For Al2InAs3 (P3m1), the share of As replaced by P that gives a formation energy of -0.4021 eV/atom within 0.0050 eV/atom is determined with PET-OMat-S, using UPET 0.3.1. Runs are possible only at the following settings: 0, 33.3, 50, 83.3 and 100 %.

At 0 %, a value of -0.3699 eV/atom is obtained in the first run. 50 % was chosen next and gave -0.4022 eV/atom. It was selected because the first run, made at an extreme setting, gave a value that was too high, which leaves only the settings on one side. The target of -0.4021 eV/atom is thereby met within the tolerance. No further runs are needed.